The aim is to identify the biaxial strain in the (001) plane for which AlGa2As2P (Pm) exhibits a volume per atom of 22.217 Å³ within 0.070 Å³. The calculations employ PBEsol as implemented in VASP. Runs could be performed exclusively at -2, -1, 0, +1 and +2 %, and no intermediate settings were considered.

At 0 %, the first result is 21.888 Å³. The value obtained so far is too low. Since stretching a crystal usually gives it more volume, the next run used +1 %, which gave 22.233 Å³.

This falls within the tolerance, and the search is accordingly concluded. An interpolation between the calculated points places exactly 22.217 Å³ at about +0.95 %.